The task was to find which of 10 crystals of space group Pm has a formation energy of -0.706 eV/atom, within 0.070 eV/atom. The formation energy was calculated for one candidate at a time with LDA in VASP 6.6.1.

From earlier calculations, the mean nearest-neighbour distance was available for every candidate:

| candidate | mean nearest-neighbour distance (Å) |
|---|---|
| Cu2AgSn | 2.63 |
| Zn5CdHg2Te8 | 2.63 |
| PdPt3Ge4 | 2.48 |
| Zn5CdHg2Se8 | 2.45 |
| Mg3Cd5O8 | 2.05 |
| Na2H2SeO | 1.57 |
| ZrHfNi2Si4 | 2.42 |
| Co5AgSn2 | 2.51 |
| MgZn2CdO4 | 1.97 |
| Zn5CdHg2S8 | 2.33 |

Among crystals of space group Pm, earlier data showed mean nearest-neighbour distance and formation energy mostly rising together: a larger mean nearest-neighbour distance usually meant a higher formation energy. Candidates were picked accordingly. The initial candidate, Co5AgSn2, yielded a formation energy of 0.130 eV/atom. The value was above the target. Mg3Cd5O8 followed, with a smaller mean nearest-neighbour distance of 2.05 Å, and yielded -1.842 eV/atom. A straight line through the last two results put the target at a mean nearest-neighbour distance of about 2.31 Å. Of the remaining candidates, Zn5CdHg2S8 came nearest (2.33 Å) and gave -0.679 eV/atom. The result met the target of -0.706 eV/atom within the tolerance, so this was the crystal being sought.